We have 11 films with (010) faces that contain antimony and want the one whose ionisation energy is 4.165 eV, give or take 0.080 eV. Using PBEsol in the unnamed plane-wave code, we compute the ionisation energy candidate by candidate. Here is the mean nearest-neighbour distance for each candidate, taken from earlier calculations.

```
candidate,crystal structure,film,mean nearest-neighbour distance (Å)
Ga4SbAsP2(010),Cm,4.0 Å,2.3498
Ge2BiSbTe5(010),Cm,12.1 Å,2.8041
NaCdSb(010),Pnma,7.1 Å,2.9414
GaIn4Sb3As2(010),Cm,8.9 Å,2.6356
Bi2Sb2Te5S(010),Cm,4.3 Å,2.7058
Al2GaInSbAs3(010),Cm,10.4 Å,2.4896
Al2Ga3InSb6(010),Cm,19.7 Å,2.6590
CdSbS2Br(010),C2/m,3.9 Å,2.5139
Si6Sb2N4O3(010),–,"8 Å, Sb at the surface",1.7565
SbPO4(010),P2_1/m,7.3 Å,1.6465
Al3SbAsP(010),Cm,4.1 Å,2.3777
```

For films with (010) faces that contain antimony, earlier results suggest a simple rule: a larger mean nearest-neighbour distance mostly means a lower ionisation energy. We follow it here. First up is Ga4SbAsP2(010), with an ionisation energy of 5.258 eV. That is too high, so next we take a crystal with a larger mean nearest-neighbour distance: Ge2BiSbTe5(010), whose mean nearest-neighbour distance is 2.8041 Å. It gives 4.590 eV. Since the result is above the target, we pick NaCdSb(010), with a larger mean nearest-neighbour distance of 2.9414 Å. Result: 4.145 eV. That matches 4.165 eV within the tolerance, so this crystal is our answer.